The task is to pick out, from 13 crystals that contain osmium, a crystal whose density is 12.4 g/cm³ within 0.4 g/cm³. Each candidate is calculated in turn with PBE, using the unnamed plane-wave code.

Below, each candidate is listed with its mean atomic mass, which was known beforehand.

```
candidate             mean atomic mass (u)
LaOs3 (P4mm)                           177
Ag3Os (P-6m2)                          128
ZrOs3 (P6_3/mmc)                       165
Os2Ge (antifluorite)                   151
CdOs (CsCl type)                       151
OsI (R-3m)                             159
GaOs3 (Cu3Au type)                     160
LiOs2 (P6/mmm)                         129
LaRu2OsSi2 (P4/mmm)                     98
Na2Os (P6_3/mmc)                        79
RbCu2Os (P-6m2)                        101
ScOs3 (Pm-3n)                          154
Ba3PdOs (Pm-3m)                        142
```

For crystals that contain osmium, earlier results suggest that the mean atomic mass and the density mostly rise together: a higher mean atomic mass tends to mean a higher density. I chose the candidates with this in mind.

1. First came OsI. Its density came out at 13.3 g/cm³.
2. Too high, so the search moved to a lower mean atomic mass. The next candidate, ScOs3 with 154 u, gave 16.1 g/cm³.
3. Against the rule of thumb, ScOs3 took the result further from the target. So the mean atomic mass is only part of the picture, and the search continues. Since the result is above the target, I moved to a lower mean atomic mass and took Ag3Os (128 u), which gave 12.3 g/cm³.

That matches the target of 12.4 g/cm³ within the tolerance, so this is the crystal I was looking for. It took three runs to find it.